Target: a mean nearest-neighbour distance of 2.497 Å, within 0.020 Å. Candidates: 11 crystals that contain copper. I calculate them one by one with HSE06, in VASP 6.6.1.

The table gives the known mean atomic mass of every candidate.

| candidate | mean atomic mass (u) |
|---|---|
| Cu2SiS3 (Cc) | 41.9 |
| Ga3CuAs2Te2 (P-4m2) | 84.7 |
| Al4CuIr (Pmmn) | 60.6 |
| LaCuO2 (P6_3/mmc) | 58.6 |
| In2CuSbSe2 (I-4m2) | 95.5 |
| AlCuTe2 (Pmn2_1) | 86.4 |
| CdCu2SiTe4 (I-4) | 97.2 |
| Mg2ScCuS4 (Pmm2) | 35.7 |
| Cu2HgSnSe3S (Cm) | 89.4 |
| CuBSeS (P-4) | 46.3 |
| CuSbN2 (I-42d) | 53.3 |

For crystals that contain copper, I know from earlier results that the mean nearest-neighbour distance is mostly larger when the mean atomic mass is higher. I pick candidates accordingly.

1. I start with Mg2ScCuS4. Its mean nearest-neighbour distance comes out at 2.385 Å.
2. Too low a result was obtained, and the next candidate, CuBSeS, was picked for its higher mean atomic mass of 46.3 u. Its result is 2.079 Å.
3. CuBSeS went the wrong way, contrary to the rule of thumb. The mean atomic mass does not decide everything. The search goes on. To bring the value up, AlCuTe2 is chosen (mean atomic mass 86.4 u, higher). Result: 2.574 Å.
4. Linear estimate: the target lies near a mean atomic mass of 80.2 u. The closest remaining candidate is Ga3CuAs2Te2 (84.7 u), which gives 2.507 Å.

The search ends with Ga3CuAs2Te2: 2.507 Å.